At which biaxial strain in the (010) plane does the density of TeSe5 (C2) come to 5.540 g/cm³? The tolerance is 0.010 g/cm³. Runs are done with SevenNet-l3i5+D3(BJ) in SevenNet. Calculations can be done for -3, -1.5, 0, +1.5 and +3 % and for no other settings.

First setting 0 %. The value comes out as 5.474 g/cm³. Current value: too low. Since stretching a crystal usually lowers its density, the search moves toward −3 %. The run at −3 % gives 5.575 g/cm³. The last two points on a straight line give about −2.0 % for the target. The run goes to −1.5 %, the nearest option, and gives 5.535 g/cm³. The value is within the tolerance. The target was 5.540 g/cm³. Runs made: three runs.